The target is a mean nearest-neighbour distance of 2.7548 Å ± 0.0010 Å for GaIn4Sb3As2 (R3m). The biaxial strain in the (001) plane is varied, and each setting is evaluated with PET-OMat-S in UPET 0.3.1. Runs can be carried out at 0, +1, +2 and +3 % and at no other settings.

The search was started at 0 %, where a value of 2.7299 Å was obtained.
It is known that stretching a crystal usually moves its atoms apart. Because the current value is too low, +1 % was chosen next, and it yielded 2.7388 Å.
A straight line through the last two runs reaches the target at about +2.8 %. The nearest available setting, +3 %, gave 2.7548 Å.
The required value of 2.7548 Å is reproduced within the tolerance. No further settings were tried.